## Finding the biaxial strain in the (001) plane that gives BN (zinc blende) a chosen density

Calculations with GFN1-xTB in tblite are used to find the biaxial strain in the (001) plane at which BN (zinc blende) has a density of 3.527 g/cm³. A deviation of up to 0.010 g/cm³ is accepted. A run can be set up at -2, -1, 0, +1 and +2 %, but not at any other setting.

The search starts at 0 %. The result is 3.498 g/cm³. The current result is too low, and stretching a crystal usually lowers its density. The search therefore continues with -2 %, which gives 3.602 g/cm³. Drawing a straight line through the last two results puts the target near -0.6 %. The next run is at -1 %, the nearest setting available, and gives 3.550 g/cm³. Both -1 % and 0 % fall outside the tolerance, although the target of 3.527 g/cm³ lies between their results. They are neighbours, so no setting remains between them. The nearest result is that of -1 %, 3.550 g/cm³. A straight line through the two results meets the target near -0.6 %.